## Worked example: the pressure at which LaS (rock salt) reaches a given density

At what pressure does the density of LaS (rock salt) reach 5.66 g/cm³, to within 0.01 g/cm³? We answer this with calculations using PBE in VASP 6.6.1. Only the settings 0, 1, 2 and 3 GPa can be computed. Intermediate values are not available.

Starting at 0 GPa, the result is 5.59 g/cm³.

Our value is too low at this stage. Since pressure raises the density, the next setting to try is 1 GPa, and it gives 5.66 g/cm³. This meets the target of 5.66 g/cm³ within the tolerance, and the search ends after two runs.